### Finding a target minimum direct gap among crystals that contain indium

Search among 12 crystals that contain indium for a minimum direct gap of 1.22 eV, within 0.08 eV. Each minimum direct gap is calculated separately, with revPBE in FLEUR MaX-R8.1. Structures: relaxed first with PBEsol, a separate method. Candidates and their known mean atomic mass:

| candidate | mean atomic mass (u) |
|---|---|
| AlInAsP (Pmm2) | 61.92 |
| ScAl2InO6 (P-3m1) | 30.97 |
| LuAlIn2O6 (R3) | 52.76 |
| Al2InAsP2 (I-4m2) | 50.94 |
| Al2InAsP2 (P3m1) | 50.94 |
| ZnIn2O4 (spinel) | 51.29 |
| ScInN2 (R3m) | 46.95 |
| InCuO2 (P6_3/mmc) | 52.59 |
| ScInN2 (R-3m) | 46.95 |
| ScAlIn2O6 (R3) | 39.76 |
| In4TeSeS2 (Pm) | 91.25 |
| Al3InN4 (P3m1) | 31.47 |

Among crystals that contain indium, earlier results link the two properties. When the mean atomic mass is higher, the minimum direct gap is mostly smaller. The choice follows this.

Start with ScAlIn2O6. Result: 3.12 eV. Since the result is too high, the next candidate has a higher mean atomic mass. This is AlInAsP, with 61.92 u. Its result: 1.21 eV. The result is within the tolerance. The search ends with this crystal.